This search determines the pressure that brings the volume per atom of TiSi2 (Fddd) to 13.704 Å³ (tolerance 0.030 Å³). Each run is a PBEsol calculation in Quantum ESPRESSO. Runs are available only at 0, 1.5, 3 and 6 GPa.

At 0 GPa, the starting point, the result is 13.788 Å³. The current value is too high, and pressure lowers the volume per atom. This points to 3 GPa as the next setting. It gives 13.528 Å³. From the last two runs, a straight line places the target at roughly 1.0 GPa, so the nearest available setting, 1.5 GPa, is run next and gives 13.655 Å³. The available settings do not reach 13.704 Å³ within the tolerance. It lies between the results for 0 GPa and 1.5 GPa, which are neighbours. 1.5 GPa is nearest, with 13.655 Å³. By linear interpolation, the target corresponds to about 0.9 GPa.

The following table gives every run in the sequence in which it was carried out.

| pressure (GPa) | volume per atom (Å³) |
|---|---|
| 0 | 13.788 |
| 3 | 13.528 |
| 1.5 | 13.655 |